To identify which of 8 crystals with the wurtzite structure that contain selenium reaches a lattice parameter a of 3.640 Å, within 0.020 Å, the candidates are calculated in turn with PET-MAD-S 1.6 in UPET.

The mean atomic mass of each candidate is already known and is listed below.

```
candidate  mean atomic mass (u)
MgSe                         52
BeSe                         44
InSe                         97
HgSe                        140
PbSe                        143
CuSe                         71
CdSe                         96
ZnSe                         72
```

It is known from earlier results for crystals with the wurtzite structure that contain selenium that the lattice parameter a is mostly larger when the mean atomic mass is higher. The search is directed accordingly.

The first candidate is PbSe, for which a lattice parameter a of 5.183 Å is obtained. Since the target has been exceeded, MgSe is chosen for its lower mean atomic mass of 52 u, and it gives 4.227 Å. As the value is too high, BeSe is calculated next, its mean atomic mass being lower at 44 u. The result is 3.644 Å. The crystal sought is thus found after three runs.